Finding the biaxial strain in the (0001) plane that gives TiSiC2 (R3m) a chosen in-plane stress

This section finds the biaxial strain in the (0001) plane at which TiSiC2 (R3m) has an in-plane stress of −2.9 GPa, within 0.6 GPa. The runs use PBEsol in VASP 6.6.1. The available runs are limited to -1.5, -0.75, +0.75 and +1.5 %.

The first run, at +1.5 %, gives 5.7 GPa. So far the value is too high. It is known that more stretching needs more tensile stress. The search therefore moves to +0.75 %, which gives 3.0 GPa.

A straight line through the last two runs reaches the target at about −0.89 %. The nearest setting available is −0.75 %. It gives −3.1 GPa. That is within the tolerance, so no further run is needed.